# Search of crystals of space group P3m1 for a specified value of elastic constant C11

Calculations with MACE-MPA-0 in MACE 0.3.16 are carried out on 14 crystals of space group P3m1, one at a time, to find one with an elastic constant C11 of 59.28 GPa, within 10.00 GPa.

The following table gives the mean nearest-neighbour distance of each candidate, taken from previous calculations.

| candidate | mean nearest-neighbour distance (Å) |
|---|---|
| TiNb3SiC3 | 2.25 |
| V2Ni6Si3Ge | 2.40 |
| MgZn5O6 | 2.00 |
| Al4B4Sb5As3 | 2.34 |
| Mg2SeS | 2.50 |
| Hg6TeSe3S2 | 2.68 |
| Zn2GeO3 | 2.02 |
| BeCd3Se2S2 | 2.45 |
| AlIn2Sb2N | 2.40 |
| InBPN | 1.83 |
| Zn2TeSe | 2.54 |
| HfMoN | 2.17 |
| CaZn3O4 | 2.03 |
| AlGa4InN6 | 1.96 |

Among crystals of space group P3m1, a larger mean nearest-neighbour distance has mostly been found together with a lower elastic constant C11 in earlier results, and the search is directed accordingly.

1. For V2Ni6Si3Ge, the first crystal considered, the calculation gives 264.36 GPa.
2. The target has been exceeded, which calls for a larger mean nearest-neighbour distance. The next candidate is Hg6TeSe3S2, with 2.68 Å, and the result is 57.94 GPa.

This crystal meets the criterion, and no further candidates need to be examined.